**Finding the strain along [001] under uniaxial stress that gives KLaTi2O6 (I-42m) a chosen mean nearest-neighbour distance**

The task here is to find the strain along [001] under uniaxial stress that brings the mean nearest-neighbour distance of KLaTi2O6 (I-42m) to 2.0739 Å, with a tolerance of 0.0005 Å. The answer comes from calculations with PBEsol using VASP. Calculations are available only at the following settings: -1, 0, +1 and +2 %.

A first run at 0 % yields 2.0794 Å.

The value so far is too high. Since stretching a crystal usually moves its atoms apart, the next setting should lie on the side this indicates, so we try -1 %. It gives 2.0739 Å. With this, the target of 2.0739 Å is met within the tolerance, and the search is complete.